Using PySCF with LDA, we search for the biaxial strain in the (0001) plane giving HfS2 (CdI2 type) a band gap of 0.44 eV, within 0.02 eV. Structural relaxation was done separately, with PBE+D3(BJ). We can run at -3, -1.5, 0, +1.5 and +3 % only.

At 0 %, the first result is 0.69 eV. That is too high, and one run does not show which way to go, so a second run follows at +3 %. It gives 0.82 eV. Wrong direction. We switch to -3 % on the other side and get 0.43 eV. The target of 0.44 eV is thus met within the tolerance after three runs.